The elastic constant C44 across crystals of space group R3m that contain carbon and how to locate a target value

Which of these 10 crystals of space group R3m that contain carbon has an elastic constant C44 of 100 GPa, within 5 GPa? We calculate the elastic constant C44 with PET-MAD-S 1.6 in UPET, one candidate at a time. The table below lists the volume per atom of each candidate, taken from earlier calculations.

```
candidate  volume per atom (Å³)
Si6SnC7                  11.160
HfTi3As3C                15.813
VWCS                     12.536
HfVCN                    10.413
Si6SnC                   18.717
VTlC2                    14.585
TiMoCN                   10.017
Si4PbC5                  11.853
NbAlC                    12.675
TiNb3WC5                 10.892
```

Earlier results for crystals of space group R3m that contain carbon show that those with a larger volume per atom mostly have a lower elastic constant C44. We use this to guide the choice. The search starts at HfVCN, and the elastic constant C44 we obtain is 184 GPa. Since we are above the target, we move to a larger volume per atom. The candidate is VTlC2 (14.585 Å³), and it gives 21 GPa. The linear estimate gives a volume per atom of about 12.563 Å³. The nearest candidate left is VWCS, whose volume per atom is 12.536 Å³, and its result is 91 GPa. Too low. We therefore choose Si4PbC5, with a smaller volume per atom of 11.853 Å³, and obtain 105 GPa. This result agrees with 100 GPa within the tolerance, and the search ends with this crystal after four runs.